For BaSrZr2O6 (Amm2), we want to find the shear strain between [100] and [010] at which the band gap comes to 3.21 eV, within 0.01 eV. We answer this with calculations using PBE in Quantum ESPRESSO. Before these calculations, the crystal structures had been relaxed with PBEsol. To answer this, we work with a short list of settings: 0, +1.12, +2.25 and +3.38 %. No other settings can be used for the runs.

The first run, at 0 %, gives 3.32 eV.
A value that is too high at an extreme setting narrows the search a good deal: only the settings on one side are left. Following this, we move on to +2.25 %. The calculation gives 3.26 eV.
The last two runs define a straight line, and that line reaches the target near +4.1 %. The closest setting on offer is +3.38 %. It gives 3.21 eV.
That result lies within the tolerance, and we can stop here. The search took three runs.